At what pressure does the mean nearest-neighbour distance of Co7Pd6Pt (P4/mmm) come to 2.596 Å, within 0.003 Å? I answered this with PBEsol calculations in VASP 6.6.1. For this part of the report, the only settings that could be modelled were 0, 4, 8, 12 and 16 GPa.

Starting at 0 GPa gives a value of 2.612 Å.

It is known that pressure usually brings the atoms closer together. As the result up to this point was too high, this pointed towards 4 GPa, which gave 2.596 Å. As this falls within the tolerance, no further runs were needed.